We searched 11 crystals of four elements for a crystal whose Debye temperature equals 309 K to within 10 K, calculating one candidate at a time with PBEsol in the unnamed plane-wave code.

The table below lists the mean atomic mass, known in advance for each candidate.

| candidate | mean atomic mass (u) |
|---|---|
| AlGa2InSb4 (Amm2) | 96.0 |
| Al2Ga2SbAs3 (Amm2) | 67.5 |
| TiAlCoCu (P4mm) | 49.3 |
| Zn6TeSeS4 (P3m1) | 60.6 |
| Ni2Ir2SiGe (P4mm) | 100.4 |
| Ga3In3Sb2As4 (Cm) | 91.4 |
| Hf2NbAlN4 (I-4m2) | 66.6 |
| Ba2ZrTaO6 (Fm-3m) | 64.3 |
| ZnIn2SnO6 (R3) | 51.0 |
| CrMoCN (P-6m2) | 43.5 |
| AlGa3Te2S4 (Cm) | 62.0 |

Earlier results for crystals of four elements showed that those with a higher mean atomic mass mostly had a lower Debye temperature. This guided the choice of candidates. The search began with ZnIn2SnO6, which gave 417 K. The value was above the target. A crystal with a higher mean atomic mass, AlGa3Te2S4 at 62.0 u, was calculated next and yielded 247 K. A straight line through the last two results placed the target at a mean atomic mass of about 58.0 u. Of the remaining candidates, Zn6TeSeS4 came closest (60.6 u) and gave 306 K. This matched the target of 309 K within the tolerance, so this crystal was the one being looked for.